For TaNbSb2O10 (Pm), we looked for the biaxial strain in the (001) plane at which the effective electron mass was 0.47 mₑ, give or take 0.01 mₑ. We ran vdW-DF-C09 in SIESTA at one setting after another. We did not relax the structures in this step. They had already been relaxed with PBEsol. We restricted ourselves to -2.4, -1.2, 0 and +1.2 %, because no calculations could be carried out at any other setting.

We began with a run at -1.2 %, which gave 0.50 mₑ.

The result was too high. With only one point we could not know which way to go, so a second run at -2.4 % followed. It gave 0.55 mₑ.

A linear estimate from the last two runs put the target near -0.5 %. We used 0 %, the closest setting we could take, and obtained 0.45 mₑ.

The results for -1.2 % and 0 % lay on either side of the target of 0.47 mₑ, but each was outside the tolerance. Because -1.2 % and 0 % were adjacent settings, the search stopped here. The nearest result came from 0 %, at 0.45 mₑ. Interpolating linearly, we found that the target would be met at about -0.5 %.